This search looked for a crystal among 10 crystals that contain phosphorus whose effective hole mass came to 0.371 mₑ within 0.007 mₑ, calculating each candidate in turn with MS2 in GPAW. Structural relaxation had been carried out earlier with a different method, r2SCAN.

Before the search, the band gap of each candidate was known from earlier calculations. The values were these.

```
candidate        band gap (eV)
Al8AsP7 (Cm)              1.87
GaB2SbP2 (P3m1)           0.62
AlGa3P4 (Cm)              1.92
Al2Ga4AsP5 (P1)           1.90
Al2Ga4As5P (P1)           1.50
GaBP2 (P3m1)              0.77
Al4AsP3 (Pm)              2.16
Al2SbP (P3m1)             0.85
AlPO4 (I-4)               6.28
B2PN (P-4m2)              1.68
```

Among crystals that contain phosphorus, a larger band gap had mostly gone with a larger effective hole mass in earlier results, and the candidates were chosen accordingly. The first candidate was Al2SbP, with an effective hole mass of 0.294 mₑ. This was too low, so a crystal with a larger band gap came next: Al2Ga4As5P, with 1.50 eV. It gave 0.239 mₑ. The result for Al2Ga4As5P moved away from the target, against the rule of thumb, so the band gap was not all that counted. The search went on. Since the value was below the target, the search moved to a larger band gap with B2PN, at 1.68 eV, which gave 0.356 mₑ. Since the value was below the target, the search moved to a larger band gap with Al8AsP7, at 1.87 eV, which gave 0.370 mₑ. This was the crystal that had been looked for, and the search ended.